Calculations with r2SCAN in GPAW 26.7.0 were made one candidate at a time to find which of 11 crystals of space group F222 that contain germanium had a density of states near the Fermi level of 0.39 states/eV per atom, with a tolerance of 0.01 states/eV per atom.

The volume per atom of each candidate was known from earlier calculations and is listed in the following table.

| candidate | volume per atom (Å³) |
|---|---|
| VMoSi2Ge2 | 14.04 |
| TiMoSi2Ge2 | 14.60 |
| TiNbGe4 | 15.95 |
| TiNbSi2Ge2 | 15.13 |
| TiVSi2Ge2 | 14.20 |
| TiTaSi2Ge2 | 15.09 |
| TiSiGe | 14.90 |
| TaSiGe | 15.47 |
| NbMoSi2Ge2 | 14.93 |
| ZrSiGe | 17.29 |
| TiVGe4 | 15.13 |

In choosing among the candidates, use was made of earlier results for crystals of space group F222 that contain germanium: those with a larger volume per atom had mostly shown a lower density of states near the Fermi level.

1. The first candidate was TiNbSi2Ge2, whose density of states near the Fermi level came out at 0.27 states/eV per atom.
2. This was too low, so a crystal with a smaller volume per atom was taken next: VMoSi2Ge2, whose volume per atom was 14.04 Å³. It gave 0.53 states/eV per atom.
3. A linear estimate from the last two results placed the target near a volume per atom of 14.63 Å³. The closest remaining candidate was TiMoSi2Ge2, with 14.60 Å³, which gave 0.39 states/eV per atom.

This crystal was therefore the one sought, and the search ended after three runs.